The shear modulus across crystals of space group Pmm2 that contain germanium and a match to the target

The question was which of these 9 crystals of space group Pmm2 that contain germanium reaches a shear modulus of 82.6 GPa, give or take 2.0 GPa. I worked through them one by one with PBEsol in VASP.

For each candidate, the formation energy is known from calculations done before:

<table>
<tr><th>candidate</th><th>formation energy (eV/atom)</th></tr>
<tr><td>NiPtSiGe</td><td>-0.41</td></tr>
<tr><td>MgGa2GeN4</td><td>-0.59</td></tr>
<tr><td>NiIrSiGe</td><td>-0.42</td></tr>
<tr><td>Si11Ge</td><td>0.01</td></tr>
<tr><td>Ta2SiGe</td><td>-0.27</td></tr>
<tr><td>SiGe2Pb</td><td>0.24</td></tr>
<tr><td>SiGe2Sn</td><td>0.08</td></tr>
<tr><td>Ni2SiGe</td><td>-0.39</td></tr>
<tr><td>TiVGe2</td><td>-0.37</td></tr>
</table>

For crystals of space group Pmm2 that contain germanium, previous results suggest that a higher formation energy tends to mean a lower shear modulus, and I picked candidates accordingly.

The first candidate was SiGe2Sn. Its shear modulus is 40.5 GPa. As the last result was too low, the search moved to a lower formation energy and took NiIrSiGe (-0.42 eV/atom), giving 83.9 GPa. So this one fits, and I did not need to look further.